# The volume per atom across crystals of space group R-3m and the search for a desired value

Which of 13 crystals of space group R-3m attains a volume per atom of 36.042 Å³, within a tolerance of 0.600 Å³? Candidates are calculated in turn, at the rVV10 level in the unnamed code.

Each candidate's mean atomic mass is known from the outset and appears in the table that follows.

```
candidate    mean atomic mass (u)
Bi8Te9                      165.9
Bi8Se9                      140.2
Bi8S9                       115.3
CdCN2                        38.1
PbBr2                       122.3
Sc2GeTe2Se2                  82.2
GeSb2Te2Se2                 104.2
PbS2                         90.4
Ga2GeTe2Se2                  89.3
BaI2                        130.4
MgCl2                        31.7
GeBi2Te2Se2                 129.1
Sb2Se2S                      86.7
```

In earlier results for crystals of space group R-3m, the mean atomic masses and volumes per atom have mostly risen together, a higher mean atomic mass usually meaning a larger volume per atom. The selection follows this pattern.

The calculation for PbS2, the first candidate, yields 24.389 Å³.

This is too low, so a crystal with a higher mean atomic mass is taken next: Bi8Se9, whose mean atomic mass is 140.2 u. It gives 30.782 Å³.

The value lies below the target, and Bi8Te9, whose mean atomic mass of 165.9 u is higher, is tried next. The result is 36.226 Å³.

The target of 36.042 Å³ is matched to within the tolerance, and the search among the crystals stops here.